## Searching crystals of space group Cm for a target volume per atom

Which of 9 crystals of space group Cm has a volume per atom of 15.58 Å³, within 0.10 Å³? We calculate the volume per atom candidate by candidate with vdW-DF2 in SIESTA.

The mean atomic mass is already known for every candidate. The table lists it:

| candidate | mean atomic mass (u) |
|---|---|
| Zr2HfGeO8 | 46.80 |
| SrZrO3 | 45.37 |
| ZrHfPb2O6 | 78.01 |
| HfTi2GeO8 | 39.57 |
| CaZrO3 | 35.86 |
| MgZrO3 | 32.71 |
| Mg3Zn5O8 | 32.99 |
| ZrTiPb2O6 | 64.95 |
| HfIn2SiO7 | 49.84 |

For crystals of space group Cm, earlier results link a higher mean atomic mass with a larger volume per atom in most cases. The next choice relies on this. We start with HfIn2SiO7. The calculation gives 14.68 Å³. This is too low, so we take a crystal with a higher mean atomic mass next: ZrTiPb2O6, whose mean atomic mass is 64.95 u. It gives 15.00 Å³. Too low. Next comes ZrHfPb2O6, with a higher mean atomic mass of 78.01 u. We obtain 15.58 Å³. The value meets the target of 15.58 Å³ within the tolerance, so this crystal is the one we want.